This entry tracks a search for the number of layers that brings the effective electron mass of GeS (Pnma) to 1.58 mₑ, within 0.04 mₑ, using rev-vdW-DF2 calculations in Quantum ESPRESSO. Bear in mind that we can only look at 1, 2, 3 and 4 layers, since those are the settings for which runs can be done here.

Starting from 2 layers, the first result is 1.32 mₑ.

That is too low, and one run alone does not show which way to move, so a second run was made at 1 layer. It gives 0.91 mₑ.

That step took the value the wrong way. A run on the other side, at 4 layers, yields 1.78 mₑ.

The target lies between the results at 2 layers and 4 layers, so the next run is at 3 layers, between the two. It gives 1.57 mₑ.

That meets the target within the tolerance, which ends the search after four runs.

All runs mentioned so far are collected in the following table, in the order they were carried out.

```
layers	electron mass (mₑ)
2	1.32
1	0.91
4	1.78
3	1.57
```